A formation energy of -0.43 eV/atom, within 0.05 eV/atom, is looked for among 11 crystals that contain niobium. Candidates are calculated singly with PBEsol in GPAW.

From earlier calculations, the following values of mean nearest-neighbour distance are available for the candidates:

\begin{tabular}{lr}
\hline
candidate & mean nearest-neighbour distance (Å) \\
\hline
ScNbFe2Mo2 (Imm2) & 2.6109 \\
NbV2NiSi4 (Pmm2) & 2.4412 \\
TaNb2CN2 (I4mm) & 2.1618 \\
ScNbO4 (Cmmm) & 1.9882 \\
Nb4P4SeS3 (C2) & 2.4578 \\
NbCo (WC type) & 2.6404 \\
HfNbSi2 (Pmmn) & 2.6243 \\
Zr3Nb3C4 (P3m1) & 2.1987 \\
NbMo3 (Fm-3m) & 2.7352 \\
NbCoSb (half-Heusler) & 2.5531 \\
TaNbV2C4 (P4/mmm) & 2.1448 \\
\hline
\end{tabular}

Earlier results for crystals that contain niobium show that those with a larger mean nearest-neighbour distance mostly have a higher formation energy. This was used to guide the choice of candidates.

First, NbCoSb is tried, giving 0.50 eV/atom.

With the result above the target, Zr3Nb3C4 is calculated next, as its mean nearest-neighbour distance of 2.1987 Å is smaller. This yields -0.59 eV/atom.

Too low a value is found, so the search moves to a larger mean nearest-neighbour distance. For NbV2NiSi4, with 2.4412 Å, -0.40 eV/atom is obtained.

This crystal is therefore the one that was sought, and the search ends after three runs.